The task: find the biaxial strain in the (0001) plane at which YAlO3 (R-3c) has a volume per atom of 10.520 Å³, to within 0.010 Å³. We compute with PW91 in Quantum ESPRESSO 7.5. Only 0, +0.5, +1 and +1.5 % are available as settings for the runs.

We start at 0 % and obtain 10.366 Å³. We know that stretching a crystal usually gives it more volume. With the current value too low, this points to +1 %, which yields 10.523 Å³. With this run the target 10.520 Å³ is met within the tolerance. The search is complete after two runs.